**Tuning the mean nearest-neighbour distance of SiGe (zinc blende) by share of Si replaced by Sn**

This memo records a search for the share of Si replaced by Sn at which SiGe (zinc blende) reaches a mean nearest-neighbour distance of 2.4809 Å, give or take 0.0020 Å. All runs use GFN1-xTB in tblite. I can run the calculation at 0, 25, 50 and 75 % and at no other setting.

The first run, at 75 %, gives 2.5162 Å. The first run was at the end of the setting range, and its value was too high. With only one direction left, I moved to 25 %, which gave 2.4809 Å. The result is within tolerance of the target, so no further runs are needed. Total: two runs.